Among 9 films with (010) faces, the one with an ionisation energy of 5.4 eV is to be found, to within 0.2 eV. The candidates are calculated one at a time in VASP with HSEsol. The crystal structures used here had been relaxed beforehand with a different method, HSE06. Before the search is started, the known values of band gap for the candidates are listed, taken from earlier calculations.

```
candidate       crystal structure    film  band gap (eV)
Al4GaAsP4(010)                 Cm   5.8 Å           1.04
CaAl2O4(010)               P2_1/m   3.8 Å           5.15
Al4Sb2AsP(010)                 Cm  10.4 Å           1.22
NbAlO4(010)              P2_12_12   7.4 Å           3.85
KTlO(010)                    C2/m   5.4 Å           1.50
Mg6Se5S(010)                 C2/m  17.2 Å           1.99
Sr2MgSb2(010)              Cmc2_1   8.8 Å           1.33
Ga2O3(010)                   Pbcn  10.0 Å           2.64
InAlN2(010)                Pna2_1  16.6 Å           2.51
```

From earlier results it is known that, for films with (010) faces, the ionisation energy is mostly higher when the band gap is larger. This rule, which is limited to films with (010) faces, is followed here. The search is started with CaAl2O4(010). Its ionisation energy comes out as 6.4 eV. The result lies above the target. For this reason NbAlO4(010) is taken next, as its band gap is smaller (3.85 eV). A value of 7.5 eV is obtained. The result for NbAlO4(010) has moved away from the target, against the rule of thumb. So band gap is not all that counts, and the search is continued. A smaller band gap should bring the value down, so Mg6Se5S(010) is chosen, with 1.99 eV. Its result is 5.5 eV. With this crystal the target is reached, so no further candidates need to be calculated.